We want to find the strain along [001] under uniaxial stress at which GaInO3 (Cm) has a band gap of 1.873 eV, give or take 0.006 eV. To get there, we run r2SCAN in the unnamed plane-wave code. Keep in mind that the choices are -1.6, -0.8, 0, +0.8 and +1.6 %. We can't do a run at any other setting.

We start at 0 % and get 1.846 eV. The value is below the target, but one run doesn't tell us which way to move. At +1.6 % we get 1.790 eV. From a straight line through the last two runs, the target should be around -0.77 %. We run at -0.8 %, the nearest available setting, and get 1.876 eV. This result meets the target within the tolerance, and with three runs made, we're finished.